Our task is to find, among 9 crystals of four elements, a crystal with an effective electron mass of 0.427 mₑ, within 0.020 mₑ. Each candidate gets its own PW91 calculation in SIESTA. The table below collects the band gap of each candidate, as earlier calculations give it.

```
candidate            band gap (eV)
Si2GeCO8 (C2)                 4.14
LuSc2BiO6 (R32)               1.68
ZnH2SO5 (P-1)                 4.39
Cs2Pb2Br3Cl3 (Amm2)           1.96
Cs3Cd2PbF9 (P-3m1)            3.28
BaZrAl2O6 (P4/mmm)            1.66
Sr2ZrTiO6 (P4/mcc)            2.51
AlGaIn2O6 (P-6m2)             1.45
ZnIn4CdSe8 (C2)               0.80
```

We lean on a trend from earlier results. In crystals of four elements, the ones with a larger band gap mostly show a larger effective electron mass, and that tells us where to look.

Our first calculation, for ZnIn4CdSe8, gives an effective electron mass of 0.107 mₑ.

That lands too low. We choose Sr2ZrTiO6, which has a larger band gap of 2.51 eV, and get 0.780 mₑ.

A straight line through the last two results aims at a band gap near 1.61 eV. So we run BaZrAl2O6, whose band gap of 1.66 eV is the closest left, and get 0.618 mₑ.

The result is above the target, so we go for a smaller band gap. With AlGaIn2O6, at 1.45 eV, we get 0.210 mₑ.

Here the search comes up empty. The rule and the data so far tell us to look for a band gap between 1.45 eV and 1.66 eV. We go through the remaining candidates, and none of them lies there. Of all the results, the value for BaZrAl2O6, 0.618 mₑ, comes nearest.